### Target lattice parameter a for NbC (rock salt) through adjustment of the pressure

For NbC (rock salt), we search for the pressure that brings the lattice parameter a to 4.4880 Å within 0.0009 Å. Each run is a CHGNet 0.3.0 calculation in the chgnet package. Only the settings 0, 1.5, 3 and 4.5 GPa can be computed, and the search is restricted to these values.

At 0 GPa, the first calculation gives 4.5062 Å. The result so far is too high, and pressure usually shortens the lattice parameters. On that basis the search continues with 3 GPa, which returns 4.4939 Å. A linear estimate from the last two runs puts the target near 4.4 GPa. We run at 4.5 GPa, the closest setting available, and get 4.4875 Å. With this result inside the tolerance, the search is complete. It took three runs in total.